Looking through crystals of space group P-42m for the right effective hole mass

Among 10 crystals of space group P-42m, I'm looking for one whose effective hole mass comes to 0.373 mₑ, within 0.050 mₑ. Method: PBE in VASP, one candidate per run.

Here is the band gap for each candidate, taken from earlier calculations.

| candidate | band gap (eV) |
|---|---|
| GeSnC6 | 0.85 |
| Na2CuAgI4 | 1.77 |
| NaCa2LaTi4O12 | 1.88 |
| Al4Sb2AsP | 0.65 |
| YGa6InN8 | 1.14 |
| GeSnC14 | 1.78 |
| In2HgS4 | 1.05 |
| InTl2SbS4 | 0.99 |
| ScGa6InN8 | 1.47 |
| ScAlGa2N4 | 2.40 |

Among crystals of space group P-42m, a larger band gap has mostly gone with a larger effective hole mass in earlier results, so the search uses that as a guide. Candidate 1 is InTl2SbS4, with an effective hole mass of 0.647 mₑ. That's too high, so next is a crystal with a smaller band gap: Al4Sb2AsP, at 0.65 eV. It gives 0.203 mₑ. The last two results, joined by a straight line, point to a band gap of about 0.78 eV. Among the candidates left, GeSnC6 is nearest, with 0.85 eV, and gives 0.402 mₑ. This result fits, so this crystal is the answer and the search ends.